### Locating the pressure that yields a desired lattice parameter a for Si6GeC7 (R3m)

At which pressure does the lattice parameter a of Si6GeC7 (R3m) reach 2.8155 Å, within 0.0020 Å? We answer this with rev-vdW-DF2 calculations in VASP. No setting other than 0, 1.5, 3, 4.5 and 6 GPa can be sampled.

Starting from 0 GPa, the calculation gives 2.8433 Å. The value obtained so far is too high. It is known that pressure usually shortens the lattice parameters, so the search moves to 1.5 GPa and obtains 2.8325 Å. A straight line through the last two runs reaches the target at about 3.9 GPa. The nearest available setting, 4.5 GPa, gives 2.8104 Å. As the target falls between the values at 1.5 GPa and 4.5 GPa, we try 3 GPa, which gives 2.8216 Å. Neither 3 GPa nor 4.5 GPa, which are neighbours in the set of available settings, reaches the target of 2.8155 Å within the tolerance, although their results lie on opposite sides of it. 4.5 GPa gives the closest value, 2.8104 Å. A linear estimate places the target at roughly 3.8 GPa.